At what biaxial strain in the (100) plane does the band gap of Si2GeSn3N8 (Pm) reach 1.629 eV within 0.005 eV? Runs with r2SCAN in VASP 6.6.1 settle this. Calculations are available only at -0.75, 0, +0.75 and +1.5 %, so the answer must be chosen from these settings.

In the first run, at 0 %, the value obtained is 1.701 eV.

The value is too high so far, and the direction of change is not yet known, so +0.75 % is tried next. The result is 1.670 eV.

A linear estimate from the last two results puts the target at about +1.74 %, so the run is made at +1.5 %, the closest setting available, and gives 1.626 eV.

The result is within the tolerance, which ends the search after three runs.